Search over 8 films that contain indium for an electron affinity of 4.495 eV within 0.040 eV. Method: PBE in GPAW 26.7.0, one candidate per run.

Each candidate's band gap, taken from earlier calculations, is listed below.

```
candidate       crystal structure    film  band gap (eV)
GaInSbAs(100)                Pmm2  15.3 Å           0.30
ScInN2(11-20)                R-3m   6.6 Å           0.36
InBSbP(11-20)                P3m1   5.9 Å           0.27
Al2InP3(11-20)               P3m1   8.0 Å           1.46
La2ScInO6(010)             P2_1/c   8.6 Å           2.59
AlInSbP(11-20)                R3m   8.6 Å           1.11
Ga3InAs4(010)                  Cm   4.1 Å           1.81
GaInBi2(11-20)               P3m1   7.0 Å           0.36
```

The choice is guided by earlier results for films that contain indium: a larger band gap mostly means a smaller electron affinity. The first run, for AlInSbP(11-20), gives 3.962 eV. Below the target, so a smaller band gap is needed: InBSbP(11-20), at 0.27 eV, gives 4.590 eV. Too high. Next is ScInN2(11-20), whose band gap is larger (0.36 eV). Result: 4.004 eV. Too low. Next is GaInSbAs(100), whose band gap is smaller (0.30 eV). Result: 4.248 eV. The search closes without a find. Between 0.27 eV and 0.30 eV, where the results and the guiding rule put the band gap of the wanted crystal, there is no untried candidate. Of all results, the one for InBSbP(11-20) came closest, at 4.590 eV.